# Setting the band gap of SiO2 (P3_121) with the biaxial strain in the (0001) plane: a worked example

The target is a band gap of 5.727 eV for SiO2 (P3_121). A deviation of up to 0.007 eV is acceptable. We change the biaxial strain in the (0001) plane and calculate with PBE in VASP. Only the following settings can be chosen for a run: -1.5, -0.75, 0, +0.75 and +1.5 %.

At 0 %, the first calculation yields 5.671 eV. We are too low. A single run cannot show the right direction. The second run, at -0.75 %, gives 5.707 eV. A linear estimate from the last two runs points to about -1.17 %. We cannot use that exact value. The closest setting is -1.5 %, and it gives 5.743 eV. The search ends without a match. The target is 5.727 eV. It lies between the results for -1.5 % and -0.75 %, which are neighbouring settings. Neither result is within the tolerance. -1.5 % comes closest, with 5.743 eV. By linear interpolation, the target would be reached at about -1.17 %.